# Which of the crystals that contain scandium has the required density of states near the Fermi level

In this exercise, the density of states near the Fermi level of 12 crystals that contain scandium is calculated candidate by candidate with PBEsol in SIESTA 5.4.2, until one is found at 0.570 states/eV per atom within 0.020 states/eV per atom. We begin from the values of volume per atom found in earlier calculations, which are given for each candidate in the table.

| candidate | structure | volume per atom (Å³) |
|---|---|---|
| Sc2Al2As3N | I4/mmm | 17.3 |
| YScTi2O6 | P-3m1 | 11.9 |
| ScCu2PS2 | I4/mmm | 18.0 |
| ScB2 | P6/mmm | 9.9 |
| ScGaPd2 | Heusler | 15.7 |
| Na2ScBiSb | P4/nmm | 30.5 |
| Sc2Ge2B | I4/mmm | 18.3 |
| MgScAu2 | Heusler | 18.1 |
| LuScPCl | R3m | 19.7 |
| Sc2ZnSi | P4/mmm | 17.5 |
| ScFe2RuO6 | R3 | 10.4 |
| ScAlCdPt | F-43m | 17.3 |

Earlier results for crystals that contain scandium show that those with a larger volume per atom mostly have a higher density of states near the Fermi level as well. This guides the choice of the next candidate. For YScTi2O6, the first candidate, the density of states near the Fermi level is found to be 0.469 states/eV per atom. This is too low, so a crystal with a larger volume per atom is taken next: ScGaPd2, with a volume per atom of 15.7 Å³. It gives 0.483 states/eV per atom. As the result is too low, we proceed to Sc2Ge2B, whose volume per atom of 18.3 Å³ is larger. The calculation gives 0.574 states/eV per atom. The result matches the target of 0.570 states/eV per atom within the tolerance, so this is the crystal we were looking for.